For InGaZnO4 (R3m), I'm looking for the biaxial strain in the (0001) plane that gives a strain normal to the plane of 1.982 % ± 0.200 %, using PBE in VASP. The settings we could run are -2, -1, +1 and +2 %. Nothing in between was computed.

Starting point +2 %, result −1.909 %. The value so far is too low. Since a crystal that is stretched in a plane usually gets thinner across it, the next run goes to +1 %, which gives −0.948 %.

The last two runs, joined by a straight line, hit the target at roughly −2.0 %. −2 % is the nearest setting I can use, and it gives 1.851 %. This one is inside the tolerance, and the search ends with three runs.

All runs described above are collected in the table below, in run order.

| strain (%) | normal strain (%) |
|---|---|
| 2 | −1.909 |
| 1 | −0.948 |
| −2 | 1.851 |